Which of the crystals that contain palladium has the required longitudinal speed of sound?

Among 13 crystals that contain palladium, which one has a longitudinal speed of sound equal to 5.94 km/s, to within 0.10 km/s? We answer this by calculating the longitudinal speed of sound of candidates in turn, using PET-OMat-S in UPET 0.3.1.

We begin with the mean nearest-neighbour distance of each candidate, known from previous calculations and set out below.

```
candidate    structure  mean nearest-neighbour distance (Å)
Mn3PdIrMo3          Pm                               2.5361
Co3PdSi3Ge          R3                               2.3559
Ni3PdSi8         Pm-3m                               2.3763
Pd2PtWSi4           Pm                               2.4930
CuPdSnBi          Pmm2                               2.7099
TiPdTe2S2         P2/m                               2.5348
MnFe2Ni5Pd4       P4mm                               2.5661
Ni3Pd         P6_3/mmc                               2.5150
Ni3Pd3SiGe2         Pm                               2.3874
CoNiPd4         P4/nmm                               2.6112
MnFeCoPd          Pmmm                               2.5823
Pd2Ru2Si3Ge         Pm                               2.4497
HfTiPd6         P4/mmm                               2.7831
```

We are guided by earlier results for crystals that contain palladium: within this group, a larger mean nearest-neighbour distance mostly goes with a lower longitudinal speed of sound. For the first candidate, Mn3PdIrMo3, we obtain a longitudinal speed of sound of 5.20 km/s. That is too low, so we turn to a crystal with a smaller mean nearest-neighbour distance: Pd2Ru2Si3Ge, whose mean nearest-neighbour distance is 2.4497 Å. It gives 5.97 km/s. So this is the crystal we were seeking, and no further candidates need be examined.